Searching among crystals that contain tantalum for a given longitudinal speed of sound

One of 16 crystals that contain tantalum is wanted whose longitudinal speed of sound is 5.21 km/s within 0.10 km/s. The longitudinal speed of sound comes from PET-OMAD-S runs in UPET, one crystal per run.

The mean atomic mass of each candidate is already known:

| candidate | mean atomic mass (u) |
|---|---|
| HfTaV2N4 (P3m1) | 64.7 |
| TaVN (P4/nmm) | 82.0 |
| Rb3TaO8 (I-42m) | 47.1 |
| Zr2Ta3Si2C3 (R3m) | 81.8 |
| TaRuW2 (F-43m) | 162.4 |
| TaMo3 (P4/mmm) | 117.2 |
| Zr2TaNbN4 (Cm) | 64.0 |
| Ta2VCN2 (Pm) | 75.5 |
| Ta2NbSi6 (C222) | 69.3 |
| Ta2SiGe (Immm) | 115.7 |
| Zr2TiTaSi8 (Amm2) | 53.0 |
| Ta7W (Im-3m) | 181.3 |
| TiTa2Nb2C5 (Cm) | 65.6 |
| Ta3VN4 (P-6m2) | 81.2 |
| TiTa2Si6 (C222) | 64.3 |
| TaNb3Ru4Sb4 (P-43m) | 112.6 |

In earlier results for crystals that contain tantalum, mean atomic masses and longitudinal speeds of sound mostly move in opposite directions: a higher mean atomic mass, a lower longitudinal speed of sound. The selection follows this trend.

First run: Ta2SiGe, giving 4.66 km/s. The result is below the target. We move to a lower mean atomic mass and take TaNb3Ru4Sb4 (112.6 u), which gives 5.09 km/s. The value falls short of the target, so the next candidate has a lower mean atomic mass. Zr2Ta3Si2C3, at 81.8 u, gives 5.23 km/s. It meets the target 5.21 km/s, and the search ends with this crystal.